For CsPbBr3 (Pnma), we searched for the share of Br replaced by Cl that brings the lattice parameter b to 4.404 Å, allowing a deviation of 0.007 Å, using PBEsol as implemented in VASP 6.6.1. Runs are available at 0, 8.3, 66.7, 91.7 and 100 % and at no other settings.

Our first calculation was done at 91.7 %. It yields 4.431 Å.

This is too high, and a single run does not tell us which way to go, so we made a second run at 100 %. It gives 4.405 Å.

This is close enough to 4.404 Å to satisfy the tolerance, and the search stops at this point.